Finding a target elastic constant C11 among crystals of space group P3m1 that contain nitrogen

Which of 10 crystals of space group P3m1 that contain nitrogen has an elastic constant C11 of 357 GPa, within 10 GPa? We calculate the elastic constant C11 with PET-OMAD-S in UPET 0.3.1, one candidate at a time. Each candidate already has a calculated formation energy. The values are these:

```
candidate   formation energy (eV/atom)
Al3GaIn4N8                       -0.54
TaWMo3N5                         -0.65
Ga2InBiN2                        -0.06
TaWMoN3                          -0.73
ScAl4GaN6                        -1.35
HfTiTaN3                         -1.67
Ga3InAsN3                        -0.17
ScAl2Ga3N6                       -1.06
AlInAs2N4                         0.19
ScAlB2N4                         -0.93
```

In crystals of space group P3m1 that contain nitrogen, a higher formation energy usually comes with a lower elastic constant C11, according to earlier results. The search relies on this.

1. For TaWMoN3, the first candidate, the calculation gives 534 GPa.
2. The result exceeds the target. We move to a higher formation energy and pick Ga2InBiN2 (-0.06 eV/atom), which gives 150 GPa.
3. By a straight line through the last two results, the target lies near a formation energy of -0.42 eV/atom. Closest among those left is Al3GaIn4N8 with -0.54 eV/atom, and it gives 252 GPa.
4. Since the value is too low, we choose TaWMo3N5, whose formation energy is lower at -0.65 eV/atom. Its result is 515 GPa.

No candidate is left to try in the range that matters. The rule guiding the search, together with the results so far, puts the formation energy of the wanted crystal between -0.65 eV/atom and -0.54 eV/atom. The closest value so far is 252 GPa, for Al3GaIn4N8. The search ends here.